To find the biaxial strain in the (001) plane at which the volume per atom of AlGaBiAs (I2_12_12_1) comes to 26.89 Å³ (within 0.05 Å³), I did a series of PBEsol calculations with VASP. Only -2, -1, 0, +1 and +2 % are available as settings for these runs.

I started at +1 %, which gave 27.18 Å³. With the current value too high, and given that stretching a crystal usually gives it more volume, the sensible next step was -1 %. It produced 26.66 Å³. From a linear estimate through the last two runs, the target should be at about -0.1 %. At 0 %, the nearest available setting, the result was 26.92 Å³. With that, the target of 26.89 Å³ is met within the tolerance, and the search is done.